# The maximum zone-centre phonon frequency without LO shift of crystals of space group Cmmm that contain oxygen and the search for a set value

The task: find, among 10 crystals of space group Cmmm that contain oxygen, one with a maximum zone-centre phonon frequency without LO shift of 822.0 cm⁻¹, to within 2.0 cm⁻¹. Each candidate is calculated separately with SevenNet-l3i5+D3(BJ) in SevenNet. From earlier calculations, the volume per atom of each candidate is known:

| candidate | volume per atom (Å³) |
|---|---|
| HfSiO4 | 10.2 |
| HfGeO4 | 11.1 |
| Ti2SnPb3O9 | 12.8 |
| SiGeO4 | 8.6 |
| TiSiO4 | 9.2 |
| ZrHfO4 | 12.9 |
| GePbO4 | 12.0 |
| SnSiO4 | 10.0 |
| HfTi2Pb3O9 | 12.9 |
| SiGeSn2O8 | 10.5 |

For crystals of space group Cmmm that contain oxygen, a larger volume per atom mostly means a lower maximum zone-centre phonon frequency without LO shift. We use this to choose the next candidate.

For Ti2SnPb3O9, the first candidate, the maximum zone-centre phonon frequency without LO shift is 760.3 cm⁻¹.

Too low. We move to a smaller volume per atom and pick SiGeSn2O8, whose volume per atom is 10.5 Å³. This gives 792.5 cm⁻¹.

The result is below the target. Next: a crystal with a smaller volume per atom, namely SnSiO4 (10.0 Å³). Result: 822.5 cm⁻¹.

So this is the crystal we were looking for.